To find which of 9 crystals of space group I4/mmm has a bulk modulus of 33.9 GPa within 5.0 GPa, I calculated the bulk modulus for one candidate at a time with PET-OMat-S in UPET 0.3.1.

Here are the volumes per atom of the candidates, taken from calculations done before:

\begin{tabular}{lr}
\hline
candidate & volume per atom (Å³) \\
\hline
Ta8Co & 17.385 \\
Ir2RuSi6 & 15.594 \\
Ba2La2CuO6 & 17.555 \\
Mn2CoNi12Pd & 11.363 \\
ZrHf4C5 & 12.633 \\
ZrCu2Si2 & 14.471 \\
Co2Rh2Ru & 12.836 \\
Ni2Cu2Ru & 11.897 \\
SrLi2Si2 & 21.353 \\
\hline
\end{tabular}

Earlier results for crystals of space group I4/mmm show that those with a larger volume per atom mostly have a lower bulk modulus. That is a useful guide when choosing the next candidate.

1. First up is ZrHf4C5, with a bulk modulus of 231.5 GPa.
2. We are above the target, so I chose SrLi2Si2, which has a larger volume per atom (21.353 Å³). The calculation gives 34.1 GPa.

So this crystal is the one, found after two runs.